# The longitudinal speed of sound of crystals of space group P-4m2 that contain bismuth and the search for a target value

The aim is to find, among 8 crystals of space group P-4m2 that contain bismuth, a crystal whose longitudinal speed of sound is 2.39 km/s within 0.04 km/s. Each candidate is calculated in turn with PET-MAD-S 1.6 in UPET.

Each candidate comes with a known mean atomic mass:

```
candidate   mean atomic mass (u)
Rb3KBi8                    163.9
Al4Bi3As                   101.2
Cs2AgBiSb2                 137.7
AlInBi2                    139.9
AlGaBi2                    128.7
RbK3Bi8                    156.2
GaInBiAs                   117.1
In2BiAs                    128.4
```

Among crystals of space group P-4m2 that contain bismuth, a higher mean atomic mass mostly goes with a lower longitudinal speed of sound, according to earlier results. The choice of candidate follows this. The search starts with In2BiAs, which gives 3.10 km/s. Since the value is too high, RbK3Bi8 follows, with its higher mean atomic mass of 156.2 u. The result is 2.50 km/s. By a straight line through the last two results, the target lies at a mean atomic mass of roughly 161.3 u. Next is Rb3KBi8 (163.9 u), with a result of 2.42 km/s. This crystal meets the target within the tolerance, which ends the search.